Reaching a set volume per atom in Si2Ge (I-4m2) by varying the strain along [001] under uniaxial stress

The question is which strain along [001] under uniaxial stress gives Si2Ge (I-4m2) a volume per atom of 21.459 Å³, to within 0.020 Å³. I answered it with PBE calculations in GPAW. Runs are only available at -2, -1, 0, +1 and +2 %.

The first run, at +2 %, gives 21.755 Å³.

Since stretching a crystal usually gives it more volume and the value so far is too high, 0 % is the next setting to try. It gives 21.546 Å³.

The last two runs, joined by a straight line, put the target near -0.8 %. The closest available, -1 %, gives 21.448 Å³.

That is close enough, so the search stops after three runs.